Goal: a volume per atom of 14.57 Å³ for LaIn2SbO6 (P-3m1), within 0.03 Å³, set by pressure. All runs are PET-OMAD-S calculations in UPET. The answer must come from runs at 0, 1.5, 3 and 6 GPa, since these are the only settings that can be computed.

Starting at 0 GPa gives 15.25 Å³. Pressure lowers the volume per atom. As the value is too high, 1.5 GPa is the next setting to try. It gives 15.09 Å³. A straight-line estimate gives about 6.4 GPa. The nearest setting, 6 GPa, yields 14.56 Å³. This is close enough to 14.57 Å³. The search is complete.

All runs are collected in the following table in the order of execution.

```
pressure (GPa),volume per atom (Å³)
0,15.25
1.5,15.09
6,14.56
```